Exercise: adjusting the pressure to set the lattice parameter a of BaCaHf2O6 (P4/mmm)

The task is to find the pressure at which BaCaHf2O6 (P4/mmm) has a lattice parameter a of 5.805 Å, within 0.006 Å. The calculations are carried out with PBEsol in ABINIT. Calculations are possible at 0, 3, 6 and 9 GPa, but not at any setting in between.

At 0 GPa, the first calculation gives 5.817 Å. Our value is too high. It is known that pressure usually shortens the lattice parameters, so the search continues with 3 GPa. This gives 5.785 Å. The target of 5.805 Å lies between the results for 0 GPa and 3 GPa, which are neighbouring settings, but neither result falls within the tolerance. The closer of the two is 0 GPa, with 5.817 Å. A straight line between the two results would reach the target at about 1.1 GPa.